### Looking through crystals of space group Pnnm for the target Young's modulus

Goal: find which of 8 crystals of space group Pnnm has a Young's modulus of 316.3 GPa, within 5.0 GPa. We calculate the Young's modulus one candidate at a time with r2SCAN in the unnamed code.

Earlier calculations supply the mean nearest-neighbour distance of the candidates. They appear in the following table.

| candidate | mean nearest-neighbour distance (Å) |
|---|---|
| FeAs2 | 2.3603 |
| FeS2 | 2.2197 |
| PtGe2 | 2.5048 |
| OsAs2 | 2.4563 |
| FeSe2 | 2.3611 |
| FeTe2 | 2.5537 |
| RuAs2 | 2.4568 |
| PtSi2 | 2.3917 |

Within crystals of space group Pnnm, earlier results show that a larger mean nearest-neighbour distance mostly means a lower Young's modulus. The search relies on this rule for these crystals only. First candidate: PtGe2. Its Young's modulus comes out at 156.9 GPa. The result lies below the target. Next is FeAs2, whose mean nearest-neighbour distance is smaller (2.3603 Å), and it yields 297.3 GPa. We need a higher value and turn to FeS2, with a smaller mean nearest-neighbour distance of 2.2197 Å. It returns 316.2 GPa. The result meets the target of 316.3 GPa, so this crystal is the answer.